The task was to identify, among 11 crystals of three elements, a crystal with a transverse speed of sound of 1.40 km/s ± 0.09 km/s. I calculated candidates one by one using PET-OMat-S in UPET. I list the candidates with their mean atomic mass, which was available before the search.

```
candidate         mean atomic mass (u)
FeCoB2 (Pmma)                     34.1
LaSnPb2 (P4/mmm)                 168.0
PdRuSi (P-62m)                    78.5
Al3GaS6 (R3)                      34.3
Tl2SiF6 (Fm-3m)                   61.2
Fe2Ni5Pt (Pmm2)                   75.0
ReBC (P6_3mc)                     69.7
GaIn2Sb3 (Imm2)                  110.8
Al3As2P (Cm)                      43.6
Sn2PbC3 (P3m1)                    80.1
Al5RhW2 (P4/mmm)                  75.7
```

Among crystals of three elements, earlier results indicate that a higher mean atomic mass usually comes with a lower transverse speed of sound. This tells me which candidate to try.

I began with FeCoB2, whose transverse speed of sound I calculated as 4.41 km/s.

Since the value exceeds the target, I took LaSnPb2, whose mean atomic mass is higher at 168.0 u. The result was 1.40 km/s.

That matches the target of 1.40 km/s within the tolerance, so this is the crystal I was after.